**A search over biaxial strain in the (001) plane for a given strain normal to the plane in SiGe5Sn2 (I-42m)**

For SiGe5Sn2 (I-42m), we look for the biaxial strain in the (001) plane that brings the strain normal to the plane to -1.4 %, allowing a tolerance of 0.2 %. Each run is a calculation with PET-OMAD-S in UPET. The calculations are limited to a fixed set of settings, namely -2, -1, +1 and +2 %, and no values in between are available.

The first calculation is done at +2 %. It gives -2.0 %.

The value so far is too low. Since a crystal that is stretched in a plane usually gets thinner across it, the next setting should lie on the side this indicates, and so we take -1 %, which gives 1.1 %.

A straight line through the last two runs reaches the target at about +1.4 %. The nearest available setting is +1 %, and it gives -1.0 %.

Here the search ends without a match. The settings +1 % and +2 % are neighbours, and the target of -1.4 % falls between their results, but neither result lies within the tolerance. The closer of the two is +1 %, at -1.0 %. A straight line between the two results would reach the target at about +1.4 %.